Calculations with PBE (GPAW 26.7.0) were used to establish which biaxial strain in its plane brings the minimum direct gap of MoBr2O2 (single layer) to 1.49 eV, with a tolerance of 0.01 eV. At -0.5, 0, +0.5 and +1 %, and at no other setting, runs could be performed.

At 0 %, the initial value is 1.56 eV. This is above the target, and since a single run does not show which direction to take, a second run follows at −0.5 %, giving 1.49 eV. That is close enough to 1.49 eV, and the search concludes after two runs.